**Finding the pressure that gives KI (rock salt) a chosen band gap**

My aim was to find the pressure for which the band gap of KI (rock salt) comes to 4.227 eV with an accuracy of 0.020 eV. I did this with PBEsol in Quantum ESPRESSO. Only 0, 1, 2, 3 and 4 GPa could be used as settings in my runs.

I began with a run at 0 GPa, which gave 3.890 eV. Since I had started at one end of the range and the result was too low, I could only move in one direction. I chose 2 GPa next, and it gave 4.179 eV. The last step went the right way but not far enough, so I went further on to 4 GPa. This gave 4.298 eV. The straight line through the two most recent points meets the target at about 2.8 GPa, so I chose 3 GPa as the nearest possible setting. This gave 4.295 eV. Neither 2 GPa nor 3 GPa gives a result within the tolerance of the target, although the target of 4.227 eV lies between their results and the two settings are neighbours. The best I could get was 4.179 eV with 2 GPa. A straight line between the two results reaches the target at roughly 2.4 GPa.